Search over 14 point defects in crystals that contain selenium for a change in volume per atom of 1.3 %, within 0.2 %. One r2SCAN calculation per candidate, run in the unnamed code. From earlier calculations, the distance to the site's neighbours of each candidate is known:

| candidate | crystal structure | defect | mean distance to neighbours (Å) |
|---|---|---|---|
| Zn2GaAgSe4 | I-42m | P-doped, cell of 32 atoms | 2.3489 |
| Cu3SbSe4 | Pmn2_1 | Bi-doped, cell of 32 atoms | 2.7374 |
| Cd3Se2S | Cm | 8.33% Br | 2.8976 |
| Ni3Se4 | C2/m | Br-doped, cell of 28 atoms | 2.5820 |
| Sn2PbSe2S | P3m1 | Sb-doped, cell of 24 atoms | 2.9284 |
| InMo3Se3 | P6_3/m | 8.33% Cl | 2.6434 |
| Cu2ZnSnSe4 | I-4 | Ge-doped, cell of 32 atoms | 2.6981 |
| Ag2HgSiSe2S2 | C2 | Cl-doped, cell of 32 atoms | 2.1052 |
| ZnAg2GeSe4 | I-4 | B-doped, cell of 40 atoms | 2.0832 |
| CdHg2Te2Se | P3m1 | Br-doped, cell of 24 atoms | 3.0635 |
| MgCu3Se2S2 | P3m1 | Ag-doped, cell of 32 atoms | 2.4761 |
| Ga4SnSb2Se | I-42m | S-doped, cell of 32 atoms | 2.5247 |
| Sc2GeTe2Se2 | Imm2 | 10% As | 2.6932 |
| CdSe | wurtzite | 4.17% Zn | 2.4824 |

Among point defects in crystals that contain selenium, a larger distance to the site's neighbours has mostly gone with a larger change in volume per atom in earlier results. The search uses this to pick candidates.

Starting with Sc2GeTe2Se2 with 10% As: 0.3 %.

To bring the value up, Cd3Se2S with 8.33% Br is chosen for its larger distance to the site's neighbours (2.8976 Å). Result: 1.8 %.

A linear estimate puts the target at a distance to the site's neighbours of about 2.8295 Å. Bi-doped Cu3SbSe4 comes nearest with 2.7374 Å and yields 1.4 %.

The result is close enough to 1.3 %, and the search ends with this crystal.